Which of 13 crystals of space group P3m1 has a maximum zone-centre phonon frequency without LO shift of 556 cm⁻¹, to within 20 cm⁻¹? To answer this, candidates are calculated one after another with PET-OMat-S in UPET. The table below lists the bulk modulus of the candidates, taken from earlier calculations.

| candidate | bulk modulus (GPa) |
|---|---|
| Zn2CdCuO4 | 114.45 |
| V3Al2WC2 | 173.28 |
| Zn4Te2SeS | 50.67 |
| Nb4WCN4 | 313.28 |
| NbVN | 225.00 |
| Y3Sc2GaN6 | 168.80 |
| Mo3GeSnC3 | 116.39 |
| GaNiCu | 128.78 |
| Ge6SnPb | 45.49 |
| ZnSnAs2 | 49.69 |
| Ta3Co2NiSi3 | 174.72 |
| Al4Ir2Ru2Mo | 158.25 |
| MgHgSe2 | 43.34 |

Among crystals of space group P3m1, a higher bulk modulus has in earlier results mostly gone with a higher maximum zone-centre phonon frequency without LO shift, and the selection is guided accordingly.

1. The search begins with Al4Ir2Ru2Mo, which gives 333 cm⁻¹.
2. The value is below the target. A higher bulk modulus is therefore sought, and Nb4WCN4 (313.28 GPa) is calculated next, giving 691 cm⁻¹.
3. A straight line through the last two results puts the target at a bulk modulus of about 254.82 GPa. Of the remaining candidates, NbVN comes closest, at 225.00 GPa, and gives 555 cm⁻¹.

It is thus the crystal that was sought, and the search ends here.